Take Cd2AsCl (P3m1). We change its biaxial strain in the (0001) plane until the density is 4.54 g/cm³, within 0.01 g/cm³. The calculations are PBE, done in VASP. Nothing between the listed points is computed. The available settings are -3.6, -2.4, -1.2 and 0 %.

The first run is at 0 %. It gives 4.49 g/cm³. The value came out too low. What we know is that stretching a crystal usually lowers its density. So −1.2 % is the sensible next step. It gives 4.54 g/cm³. This meets the target 4.54 g/cm³ within the tolerance. No more runs are needed.